**Finding a crystal with the wanted band gap among crystals of two elements**

Using PBE+D4 in VASP 6.6.1, we go through 15 crystals of two elements one by one, looking for a band gap of 2.47 eV within 0.20 eV. We already have the mean atomic mass for all candidates, as listed below.

```
candidate     structure  mean atomic mass (u)
La2O3             P-3m1                    65
PtSe2         CdI2 type                   118
AlN         zinc blende                    20
InSe           P6_3/mmc                    97
PbTe          CsCl type                   167
NiSi2          fluorite                    38
MgSe          rock salt                    52
Ca3Lu        Cu3Au type                    74
SnSe2               R3m                    92
AlN            wurtzite                    20
Na2S       antifluorite                    26
WSe2           P6_3/mmc                   114
MoS2                R3m                    53
CdO           rock salt                    64
GdO         zinc blende                    87
```

Earlier results for crystals of two elements show that those with a higher mean atomic mass mostly have a smaller band gap, which helps choose where to look next. The first candidate is PtSe2, and its band gap comes out as 0.00 eV. Below the target. MoS2 has a lower mean atomic mass, 53 u, and gives 0.93 eV. That is too low, so a crystal with a lower mean atomic mass is next: AlN (zinc blende), whose mean atomic mass is 20 u. It gives 3.32 eV. The result is too high, so the next mean atomic mass should be higher. MgSe has 52 u. It gives 1.81 eV. A straight line through the last two results puts the target at a mean atomic mass of about 38 u. Of the candidates left, NiSi2 comes nearest (38 u), and it gives 0.00 eV. This time the rule of thumb did not hold: NiSi2 took us further from the target. So the mean atomic mass is not all that matters here. The search goes on. Since the result lies below the target, the next candidate should have a lower mean atomic mass. The choice is Na2S (26 u), giving 2.52 eV. That fits the target of 2.47 eV, so this crystal is the answer.